The aim is to identify, among 11 crystals that contain magnesium, a crystal with a minimum direct gap of 0.570 eV within 0.100 eV, calculating the minimum direct gap of one candidate after another with optB86b-vdW in VASP. The geometries are taken from an earlier relaxation carried out with r2SCAN. The mean atomic mass of every candidate is already known and is listed below.

| candidate | structure | mean atomic mass (u) |
|---|---|---|
| NaMgAlO3 | C2/c | 20.4 |
| Mg2Zn2CdTe5 | Imm2 | 93.0 |
| Li2MgZrO4 | I-4m2 | 24.2 |
| Mg5Te4S | I-4m2 | 66.4 |
| MgAl2SnO6 | R32 | 29.3 |
| Mg2SnS3 | P-3m1 | 43.9 |
| NaMgGaO3 | C2/c | 27.5 |
| NaMgBO3 | C2/c | 17.7 |
| MgSn2Pb3Te6 | C2/m | 137.4 |
| MgB2H8 | P4_2nm | 4.9 |
| MgZn2O3 | P3m1 | 33.8 |

For crystals that contain magnesium, earlier calculations indicate that where the mean atomic mass is higher, the minimum direct gap is mostly smaller. This trend steers the search.

1. The calculation for NaMgGaO3, the first candidate, yields a minimum direct gap of 2.480 eV.
2. To bring the result down, a crystal with a higher mean atomic mass is needed, and Mg2Zn2CdTe5, with a mean atomic mass of 93.0 u, gives 1.319 eV.
3. Following a straight line through the last two results, the target should lie at a mean atomic mass of about 135.3 u. The nearest candidate still available is MgSn2Pb3Te6, with 137.4 u, and it gives 0.616 eV.

The result lies within the allowed deviation from the target, and this crystal ends the search.